### Setting the share of Si replaced by Ge for a target longitudinal speed of sound in SiC (zinc blende)

We look for the share of Si replaced by Ge that gives SiC (zinc blende) a longitudinal speed of sound of 8.34 km/s, within 0.20 km/s, using r2SCAN calculations in VASP 6.6.1. The available runs cover 0, 25, 50, 75 and 100 % and nothing in between.

We start at 75 % and obtain 8.95 km/s.

That is too high, and a single run does not show which way to go, so a second run follows at 50 %. It gives 9.81 km/s.

Treating the change between the last two runs as linear, we expect the target near 93 %. The run at 100 %, the nearest available, gives 8.29 km/s.

This lies close enough to the target to end the search.